I search 10 crystals that contain ruthenium for a formation energy of −1.46 eV/atom ± 0.05 eV/atom, calculating one candidate after another with PBE+U in VASP. Earlier calculations supply the following volumes per atom for the candidates.

```
candidate    structure  volume per atom (Å³)
Gd4ScRu24        I-43m                  15.8
Gd10Al3Ru     P6_3/mmc                  28.2
Gd2LuRu4Ge4       Immm                  18.3
Gd3Ga8IrRu2       Immm                  18.7
Gd3Rh4Ru          Cmcm                  19.2
SrCo3Ru4O12       Im-3                  10.7
EuEr2Ga3Ru2       Cmcm                  21.1
Sr8Mn3RuO16     I4/mmm                  13.8
Gd2GaRu2          Cmce                  20.7
GdRu4P12          Im-3                  15.5
```

For crystals that contain ruthenium, earlier results show volume per atom and formation energy mostly rising together: a larger volume per atom usually means a higher formation energy. I pick candidates accordingly.

1. My first run is for Sr8Mn3RuO16. The formation energy is −2.67 eV/atom.
2. That is too low, so I turn to a crystal with a larger volume per atom: EuEr2Ga3Ru2, at 21.1 Å³. It gives −0.49 eV/atom.
3. A straight line through the last two results puts the target at a volume per atom of about 17.9 Å³. Of those left, Gd2LuRu4Ge4 comes nearest (18.3 Å³), and it gives −0.54 eV/atom.
4. That is too high, so I turn to a crystal with a smaller volume per atom: GdRu4P12, at 15.5 Å³. It gives −0.66 eV/atom.

Outcome: no match. By my results and the rule guiding the search, the wanted volume per atom lies between 13.8 Å³ and 15.5 Å³. None of the candidates I have not yet tried falls inside those bounds. The closest was GdRu4P12, at −0.66 eV/atom.